Problem: at which pressure does the volume per atom of Zr5TaC4 (P3m1) reach 14.695 Å³, to within 0.020 Å³? We answer this with PET-OMAD-S calculations in UPET 0.3.1. Keep in mind that calculations are available only at 0, 1.5, 3 and 4.5 GPa, so the answer has to be one of these settings.

We start at 0 GPa and obtain 15.152 Å³. So far the result is too high. Recall that pressure lowers the volume per atom. Following that, we try 1.5 GPa next and obtain 14.994 Å³.

A linear estimate from the last two points puts the target near 4.3 GPa. We take the closest setting, 4.5 GPa, and obtain 14.703 Å³. That is close enough to the target of 14.695 Å³, and the search ends after three runs.